**Screening of crystals of space group Fm-3m by longitudinal speed of sound**

The aim is to find, among 10 crystals of space group Fm-3m, one with a longitudinal speed of sound of 6.70 km/s within 0.05 km/s. Candidates are calculated one after the other with MACE-MPA-0 in MACE 0.3.16.

The following table lists the mean atomic mass of each candidate, which is already available.

```
candidate  mean atomic mass (u)
SrGe2PbO6                    54
CaGe2PbO6                    49
BaGe2PbO6                    59
CaLaBi2O6                    69
BaCaRu2O6                    48
Sr2TiRuO6                    42
Sr2CuTeO6                    46
Ba2HfRuO6                    65
Sr2TiSnO6                    44
KLaSn2O6                     51
```

Among crystals of space group Fm-3m, a higher mean atomic mass has mostly gone with a lower longitudinal speed of sound in earlier results, and the search uses this as a guide.

1. A first calculation for CaLaBi2O6 gives 4.66 km/s.
2. Being below the target, this calls for a lower mean atomic mass. Sr2TiRuO6, at 42 u, gives 6.73 km/s.

With a result inside the tolerance, this is the crystal sought, found after two runs.